## Pressure needed for a chosen change in volume per atom in MgIn2GeO6 (P-6m2)

Question: at which pressure does the change in volume per atom of MgIn2GeO6 (P-6m2) reach -2.25 %, within 0.20 %? We answer this with PET-OMAD-S+D3(BJ) calculations in UPET 0.3.1. Only the settings 2, 4, 6 and 8 GPa are available for runs.

We start at 6 GPa. The result is -3.38 %. The value is below the target. To find the direction, a second run is made at 4 GPa. The result is -2.33 %. That is close enough to -2.25 %. We stop after two runs.